Which of 9 films that contain germanium has a surface energy of 1.048 J/m², within 0.050 J/m²? We calculate the surface energy one candidate at a time with PBE+D3 in CP2K. From earlier calculations, the mean nearest-neighbour distance is already known for every candidate:

| candidate | crystal structure | film | mean nearest-neighbour distance (Å) |
|---|---|---|---|
| Ge2SnPb(11-20) | P3m1 | 8.9 Å | 2.7156 |
| Ge3N4(0001) | P6_3/m | 6.2 Å | 1.8003 |
| SiGeO4(010) | Pc | 15.3 Å | 1.6545 |
| Si2Ge3C(100) | Imm2 | 5.4 Å | 2.1508 |
| GeO2(001) | I4_1/amd | 11.4 Å | 1.9057 |
| BaGeF6(11-20) | R-3m | 3.7 Å | 1.9542 |
| GeSnO4(010) | Cmmm | 6.6 Å | 1.9473 |
| Si2GeSnC2(11-20) | P3m1 | 7.1 Å | 1.9779 |
| Ge5Pb(001) | C2/m | 9.8 Å | 2.5593 |

Past results for films that contain germanium point the way: a larger mean nearest-neighbour distance has mostly come with a lower surface energy, and the choice follows from that.

First up is Ge5Pb(001), with a surface energy of 0.943 J/m². That is too low, so a crystal with a smaller mean nearest-neighbour distance is next: Si2Ge3C(100), whose mean nearest-neighbour distance is 2.1508 Å. It gives 0.979 J/m². Below the target. Si2GeSnC2(11-20) has a smaller mean nearest-neighbour distance, 1.9779 Å, and gives 1.036 J/m². That fits the target of 1.048 J/m², so this crystal is the answer.